The aim is to identify, among 11 crystals that contain molybdenum, one whose formation energy equals -0.700 eV/atom within 0.040 eV/atom. Each candidate is calculated separately in SIESTA 5.4.2 using vdW-DF-cx.

The values of the mean atomic mass, known beforehand for all candidates, are given in the table below.

```
candidate    structure  mean atomic mass (u)
W3MoS8           P-6m2                    75
W3MoTe8             Pm                   139
TaMo3TeS7           Cm                    68
NiPtMo6         P4/mmm                   104
WMoN2Cl2         P-6m2                    63
TaWMoP3             Cm                    92
Mo3SnSe4S4        Pmm2                    71
Ni2RhIrMo12       Fm-3                    98
NbMoSe4             Cm                    84
W2MoO9            Cmmm                    51
WMoI2N2          P-6m2                    94
```

The search is guided by earlier results for crystals that contain molybdenum: in these, a higher mean atomic mass is mostly accompanied by a higher formation energy.

The initial calculation, for TaMo3TeS7, returns -1.064 eV/atom. Too low. The search turns to NbMoSe4, whose mean atomic mass of 84 u is higher, and finds -0.775 eV/atom. Linear estimation from the two latest results points to a mean atomic mass near 88 u. The remaining candidate closest to this is TaWMoP3 (92 u), for which the result is -0.690 eV/atom. The result is within the tolerance, and the search ends with this crystal.